# A search over crystals of space group P4/mmm for a given shear modulus

The question here is which of 11 crystals of space group P4/mmm has a shear modulus of 56 GPa, within 1 GPa. The shear modulus is calculated with CHGNet 0.3.0 in the chgnet package, one candidate at a time.

The table below lists the mean nearest-neighbour distance for each candidate, taken from earlier calculations.

| candidate | mean nearest-neighbour distance (Å) |
|---|---|
| La2ScAlO6 | 2.0872 |
| Sr2MnSnO6 | 2.1191 |
| AuPt | 2.7971 |
| LaHf2CuO6 | 2.2013 |
| Ba2VFeO6 | 2.1242 |
| NiSi | 2.4602 |
| CrReO6 | 1.8577 |
| W3Mo | 2.7570 |
| KZr2BiO6 | 2.2440 |
| Sr2ZrMnO6 | 2.1331 |
| SrTiFe2O6 | 2.0324 |

What helps here is that, for crystals of space group P4/mmm, earlier results show a larger mean nearest-neighbour distance mostly going with a lower shear modulus. I picked candidates on that basis. The first calculation, for La2ScAlO6, gave 74 GPa. The result lies above the target. The next candidate was KZr2BiO6, with a larger mean nearest-neighbour distance of 2.2440 Å, and it gave 55 GPa. That matches the target of 56 GPa within the tolerance, so this is the crystal I was looking for. It took two runs to find it.